# MgPd (CsCl type): reaching a set volume per atom by adjusting strain along [001] under uniaxial stress

The aim of this search is the strain along [001] under uniaxial stress that brings the volume per atom of MgPd (CsCl type) to 15.643 Å³ within 0.005 Å³. All runs use r2SCAN in VASP. Runs are possible only at 0, +1, +2 and +3 %, so the answer has to come from these settings.

At 0 % I get 15.697 Å³.

Since the first value, taken at one end of the available settings, was too high, the remaining candidates all lie on a single side. Next comes +1 %, and it gives 15.644 Å³. Since this is within the tolerance, no further runs were needed.